The density of TiCrSiN (R3m) depends on the biaxial strain in the (0001) plane. The setting at which it reaches 5.233 g/cm³, within 0.010 g/cm³, is located here by calculations with MACE-MPA-0 in MACE 0.3.16. The available settings are restricted to -2, -1, 0, +1 and +2 %, and no intermediate values can be computed.

The first run, at 0 %, gives 5.164 g/cm³.
The value obtained so far is too low. Since stretching a crystal usually lowers its density, the next run is made at -2 %, which gives 5.305 g/cm³.
According to a straight line through the last two points, the target lies at about -1.0 %. Of the available settings, -1 % is nearest. It yields 5.233 g/cm³.
The deviation from the target is within the tolerance, and the search ends here.

All runs discussed in this entry are summarised in the table below, in chronological order.

| strain (%) | density (g/cm³) |
|---|---|
| 0 | 5.164 |
| -2 | 5.305 |
| -1 | 5.233 |